**Finding the isotropic strain that gives ZrS2 (CdI2 type) a target width of the top valence band**

We determine the isotropic strain at which ZrS2 (CdI2 type) has a width of the top valence band of 2.01 eV. The tolerance is 0.02 eV. Calculations use PBEsol as implemented in the unnamed plane-wave code. Calculations are available only at -0.5, 0, +0.5, +1.5 and +3 %.

At 0 %, the first calculation yields 2.29 eV. The result lies above the target. A second run at -0.5 % is needed to find the direction. It yields 2.34 eV. The last two runs define a straight line. This line meets the target at about +2.80 %. We use +3 %, the nearest available setting, and obtain 2.02 eV. It matches 2.01 eV within the tolerance. The search ends after three runs.